**Which of the crystals of two elements has the wanted minimum direct gap**

Among 11 crystals of two elements, which one has a minimum direct gap of 4.8 eV (within 0.2 eV)? We compute candidates singly with optB86b-vdW in VASP. The structures come from a prior relaxation with r2SCAN.

The candidates and their known mean atomic masses:

| candidate | mean atomic mass (u) |
|---|---|
| GeTe (P6_3/mmc) | 100 |
| FeS2 (Pnnm) | 40 |
| Si7Ge (R3m) | 34 |
| PbF2 (P4_12_12) | 82 |
| Al2O3 (Cmcm) | 20 |
| SiO2 (P6_222) | 20 |
| PbTe (P6_3/mmc) | 167 |
| WO3 (P-42_1m) | 58 |
| AlN (wurtzite) | 20 |
| SnTe (P6_3/mmc) | 123 |
| In4Br7 (R-3m) | 93 |

Earlier results on crystals of two elements guide the search. In that group, crystals whose mean atomic mass is higher mostly have a smaller minimum direct gap.

The first candidate is GeTe, and its minimum direct gap comes out as 0.3 eV. The value lies below the target, so the next candidate has a lower mean atomic mass: Al2O3 at 20 u, giving 4.8 eV. This meets the target 4.8 eV, so this crystal is the one we look for. The search ends after two runs.